The target is a volume per atom of 13.03 Å³ for TiCo (CsCl type), with a tolerance of 0.02 Å³. We vary the biaxial strain in the (001) plane and calculate each setting with MACE-MPA-0 in MACE. Keep in mind that calculations can be run only at -3, -1.5, 0, +1.5 and +3 %, so the answer has to be one of these settings.

Our starting point is 0 %, which gives 13.27 Å³. The result so far is too high, and stretching a crystal usually gives it more volume. On that basis the search continues with -1.5 %, which returns 13.16 Å³. A linear estimate from the last two runs puts the target near -3.3 %. We run at -3 %, the closest setting available, and get 13.04 Å³. Since this is within the tolerance, we stop here.